For 15 crystals of three elements, the aim was to find one with a density of 5.4 g/cm³, within 0.4 g/cm³. The density was obtained one candidate at a time, with PBE in VASP 6.6.1.

Below, each candidate is given with its mean atomic mass, which was known in advance.

| candidate | mean atomic mass (u) |
|---|---|
| ZnCd5S6 (Cm) | 68 |
| Mg4As2S (P4/mmm) | 40 |
| Li2CN2 (I4/mmm) | 11 |
| CuAu2Sb2 (I4/mmm) | 140 |
| Ta3VC4 (C2/m) | 80 |
| InNiO3 (P4mm) | 44 |
| In2AuSb3 (P-3m1) | 132 |
| MgTa2O6 (P4_2/mnm) | 54 |
| MgCd2Se3 (I-4m2) | 81 |
| HfTi3O8 (C2/m) | 38 |
| Zr4Hf3N7 (Immm) | 71 |
| SrNbO3 (cubic perovskite) | 46 |
| LiSi2N3 (Cmc2_1) | 18 |
| Ta4CBr (P4mm) | 136 |
| FeCo6Ni7 (P4/mmm) | 59 |

The candidates were chosen with the help of earlier results for crystals of three elements, in which a higher mean atomic mass mostly goes together with a higher density.

For Ta3VC4, the first candidate, the density came out as 12.4 g/cm³. To bring the result down, Li2CN2 was taken next, as its mean atomic mass of 11 u is lower. It gave 1.5 g/cm³. By a linear estimate through the last two results, the target lies at a mean atomic mass of about 36 u. Among the remaining candidates, HfTi3O8 is closest, at 38 u, and gave 5.6 g/cm³. The tolerance is met, so this is the crystal that was being looked for.